**Which of the crystals that contain nitrogen has the wanted density**

This entry searches 9 crystals that contain nitrogen for one with a density of 7.0 g/cm³, allowing 0.2 g/cm³. I calculate candidates in turn with r2SCAN, using the unnamed code. The candidates and their known mean atomic masses are:

```
candidate,structure,mean atomic mass (u)
AlN,R3m,20.5
TaV6N7,R-3,41.8
CaCuN,P6_3/mmc,39.2
MgCN2,P6_3/mmc,16.1
YAl2N3,P3m1,30.8
TiMoN2,R3m,43.0
LaNiBN,P4/nmm,55.6
La2Sc2Ga2InN7,Imm2,51.4
Ga2InN3,P3m1,49.4
```

The choice is guided by earlier results for crystals that contain nitrogen. In these, crystals with a higher mean atomic mass mostly also have a higher density. I start with Ga2InN3, which gives 6.4 g/cm³. The result is below the target. I turn to a crystal with a higher mean atomic mass, LaNiBN (55.6 u), which gives 7.1 g/cm³. With this, the crystal that meets the target of 7.0 g/cm³ is found, and the search ends.